**Finding the biaxial strain in the (001) plane that gives Pt2SiGe (Pmma) the wanted volume per atom**

The question here is at which biaxial strain in the (001) plane the volume per atom of Pt2SiGe (Pmma) reaches 15.903 Å³, within 0.070 Å³. Calculations with PET-OMat-S in UPET are used to answer it. The available settings are limited to -1.5, 0, +1.5 and +3 %, and no runs are possible between or beyond them.

A first run at 0 % gives 15.754 Å³.
So far the result is too low. It is known that stretching a crystal usually gives it more volume, and this points to +3 % as the next setting. That run gives 16.431 Å³.
The results at 0 % and +3 % bracket the target. A run at +1.5 %, between them, gives 16.081 Å³.
Since 0 % and +1.5 % are adjacent settings and their results enclose 15.903 Å³ without meeting the tolerance, no setting satisfies the search. The nearest result, 15.754 Å³, belongs to 0 %. Linear interpolation between the two results suggests about +0.7 % for 15.903 Å³.